Among 13 films with (100) faces, we looked for an ionisation energy of 6.36 eV, within 0.10 eV. The ionisation energy was computed with HSE06@PBE in GPAW for one candidate at a time. All structures were first relaxed with PBEsol. For each candidate, the band gap is known from earlier calculations, as shown in the following table.

```
candidate         crystal structure                    film  band gap (eV)
Al5As2P3(100)                  Imm2                   5.9 Å           0.95
InHO2(100)                   Pmn2_1                   9.9 Å           3.36
LiInO2(100)                I4_1/amd                   8.7 Å           3.28
Mg3H2Br2Cl2(100)                  –  7 Å, Br at the surface           5.36
Zr3S2O4(100)                      –   8 Å, S at the surface           2.52
Ag3PS4(100)                  Pmn2_1                   7.5 Å           3.26
Si5Ge2C3(100)                    C2                  15.3 Å           0.87
AlGa2SbAs2(100)              Pmn2_1                   4.1 Å           2.18
ZnCd2SeS2(100)                I-4m2                   8.1 Å           2.44
Al2O3(100)                     C2/m                  22.9 Å           6.16
SiGe(100)                      C2/c         9.6 Å, H-capped           1.68
Al2GaN3(100)                 Cmc2_1                   4.7 Å           3.04
BaLiGaP2(100)                 I-4m2                   7.9 Å           0.68
```

For films with (100) faces, earlier results show that the ionisation energy is mostly higher where the band gap is larger. The search made use of this.

1. The first calculation, for AlGa2SbAs2(100), gives 5.56 eV.
2. The result falls short of the target. Ag3PS4(100), with its larger band gap of 3.26 eV, gives 6.48 eV.
3. The linear estimate for the band gap is 3.12 eV. Among those left, Al2GaN3(100) is closest, at 3.04 eV. Its value is 6.32 eV.

The result is within the tolerance, so the search ends with this crystal after three runs.